## Pb2TeS (P4/mmm): steering its band gap with the shear strain between [110] and [001]

At which shear strain between [110] and [001] does the band gap of Pb2TeS (P4/mmm) reach 0.501 eV, to within 0.005 eV? Calculations with HSE06 in VASP 6.6.1 answer the question. Before these calculations, the crystal structures were relaxed with PBE. The available runs cover 0, +1.8, +3.6 and +5.4 % and nothing in between.

We start at +1.8 % and obtain 0.589 eV. The value is above the target. One point gives no direction, so we try +3.6 % next and get 0.552 eV. Treating the change between the last two runs as linear, we expect the target near +6.1 %. The run at +5.4 %, the nearest available, gives 0.499 eV. The value meets the target of 0.501 eV within the tolerance. The search is complete after three runs.